The aim of this series is to determine at which pressure the mean nearest-neighbour distance of Si3GeO8 (C2) reaches 1.627 Å, within 0.001 Å. Calculations with SevenNet-l3i5 in SevenNet are used to answer this. Calculations can be carried out only at the following settings: 0, 4, 8, 12 and 16 GPa.

The initial run was made at 0 GPa and produced 1.638 Å. The value obtained so far is too high. Since pressure usually brings the atoms closer together, the next run was made at 8 GPa, which gives 1.634 Å.

The direction of the last step was correct, but its size was not sufficient. Proceeding further to 16 GPa gave 1.627 Å. The search is therefore complete, having required three runs in total.